### Finding the strain along [100] under uniaxial stress that gives HfCd2Cu4SnS8 (Amm2) the band gap I want

To find the strain along [100] under uniaxial stress at which HfCd2Cu4SnS8 (Amm2) has a band gap of 0.34 eV (within 0.01 eV), I ran a series of PBEsol calculations with GPAW. Keep in mind that the available settings are limited to -1.6, -0.8, 0, +0.8 and +1.6 %.

The search begins at 0 %, which gives 0.39 eV. The result lies above the target, and a second run at +1.6 % is needed to see which way the value moves. It comes out at 0.33 eV. The result is within the tolerance, which ends the search after two runs.